At which biaxial strain in its plane does the minimum direct gap of SiGe5P6 (single layer) reach 1.90 eV, within 0.02 eV? Calculations with PBE in CP2K 2026.2 answer this. Geometries were relaxed with PBEsol in a preceding step. Each run must use one of the following settings: 0, +1.2, +2.4 and +4.8 %.

A first run at +4.8 % yields 1.22 eV. The first run was made at an end of the range, and its value falls short of the target. This leaves settings on one side only, and +1.2 %, run next, gives 1.83 eV.

The last step moved toward the target without reaching it. At 0 %, further on, the result is 1.89 eV. This meets the target 1.90 eV within the tolerance. The search ends here, after three runs.